Which of 9 crystals that contain tungsten has an effective hole mass of 1.359 mₑ, to within 0.050 mₑ? To answer this, the effective hole mass is calculated for one candidate at a time, with r2SCAN+rVV10 in VASP 6.6.1. The geometries were not relaxed with the method used here but beforehand with rev-vdW-DF2. Each candidate's band gap, known from earlier work of this kind, is given in the table that follows.

```
candidate  structure  band gap (eV)
WMoO4          P-6m2          0.542
WMoTe4            Cc          0.922
W3MoSe8        P-6m2          1.005
WMoSe4          Pmma          0.976
Cr3WO12           Pm          1.248
WMoO6         Pmn2_1          1.499
WMoS4           Pmma          0.967
W2SeS3            Cm          1.079
WMo2O6          P3m1          0.529
```

Earlier results for crystals that contain tungsten show that those with a larger band gap mostly have a larger effective hole mass. This guides the choice of the next candidate.

The search begins with WMoO6, for which the calculation gives 1.732 mₑ.

As the result lies above the target, the next choice is Cr3WO12, with a smaller band gap of 1.248 eV. It gives 2.130 mₑ.

With Cr3WO12 the value moved in the wrong direction, which shows that band gap does not decide everything. The search continues. Since the value exceeds the target, the next candidate should have a smaller band gap. This is WMoTe4, at 0.922 eV, which yields 1.330 mₑ.

The result fits the target, so this is the crystal in question. In all, three runs were made.